# Choosing among crystals that contain aluminium by their volumes per atom

Problem: find a crystal among 11 crystals that contain aluminium with a volume per atom of 21.559 Å³, within 0.100 Å³. Method: calculate the volume per atom with GFN1-xTB in tblite, candidate by candidate.

We already know the mean atomic mass of each candidate. The values are these:

```
candidate,structure,mean atomic mass (u)
Al3SbAsP3,Pmm2,46
Al2In5As3P4,R3m,70
Al2Ga2SbAsP2,Cm,57
Al5As3P2,R3m,42
Al2In4SbP5,Cm,66
AlGaAsP,Cm,51
Al2GaInAsP3,Cm,51
Al3Ga3BiAs5,P3m1,73
Al5GaAs3P3,Cm,44
Al2InAs2P,I-4m2,58
AlGa3As2P2,Pmm2,56
```

The choice is guided by earlier results for crystals that contain aluminium, in which a higher mean atomic mass mostly comes with a larger volume per atom.

The search starts with Al3Ga3BiAs5, which gives 25.095 Å³.

The value exceeds the target, which points to a crystal with a lower mean atomic mass. Al3SbAsP3 has 46 u, and its calculation gives 22.636 Å³.

Too high. A lower mean atomic mass should help, so the next candidate is Al5As3P2, with a mean atomic mass of 42 u. It gives 21.490 Å³.

Its value matches the target of 21.559 Å³ within the tolerance, and the search stops after three runs.